## A target band gap among crystals of space group Pmmn

Question: which of 11 crystals of space group Pmmn has a band gap of 1.823 eV, within 0.200 eV? We calculate the band gap with HSE06@PBE in GPAW, one candidate at a time. Before these calculations, the structures had been relaxed with r2SCAN.

The mean atomic mass of every candidate is already known:

| candidate | mean atomic mass (u) |
|---|---|
| Cs3AuGe4 | 111 |
| MgPbS2 | 74 |
| RbNaO2 | 35 |
| ZrHfO4 | 56 |
| SiGe2SnO8 | 35 |
| LiSbSe2 | 72 |
| RbAlF4 | 31 |
| BaSrO4 | 48 |
| K3AuGe4 | 76 |
| MgSnO2 | 44 |
| Cs3AgGe4 | 100 |

The choice is guided by earlier results for crystals of space group Pmmn, in which a higher mean atomic mass mostly meant a smaller band gap.

First candidate: ZrHfO4. Its band gap comes out at 6.286 eV.

Too high, so we go to a higher mean atomic mass: Cs3AgGe4 (100 u), which gives 1.427 eV.

Too low, so we go to a lower mean atomic mass: MgPbS2 (74 u), which gives 1.725 eV.

So this is the crystal we were looking for.